The search covers 10 crystals of three elements and looks for an effective electron mass of 0.117 mₑ within 0.020 mₑ. Each candidate is calculated in turn with PBEsol in GPAW 26.7.0 with local orbitals. All calculations use structures relaxed earlier with PBE.

The minimum direct gap of every candidate is known from earlier calculations and is listed below.

```
candidate,structure,minimum direct gap (eV)
Ga5SbP4,Imm2,0.5
AlIn3O6,R3,1.5
Ga2CdTe4,I-4,1.0
ScIn3O6,R3,2.0
HfCu4S4,I-42m,1.4
Li3PO4,Pmn2_1,5.9
NbPO5,P4/nmm,3.2
CsInI2,P-3m1,2.5
InTlTe2,I4/mcm,0.7
HfAg4S4,I-42m,1.5
```

Within crystals of three elements, candidates with a larger minimum direct gap have mostly shown a larger effective electron mass in earlier results, which directs the selection.

Starting with ScIn3O6, the result is 0.249 mₑ.

Too high. A candidate with a smaller minimum direct gap is next, AlIn3O6 (1.5 eV), which gives 0.182 mₑ.

Linear estimate: minimum direct gap of about 1.0 eV. Nearest remaining candidate: Ga2CdTe4 (1.0 eV), giving 0.104 mₑ.

With this crystal the target 0.117 mₑ is met, and the search ends after three runs.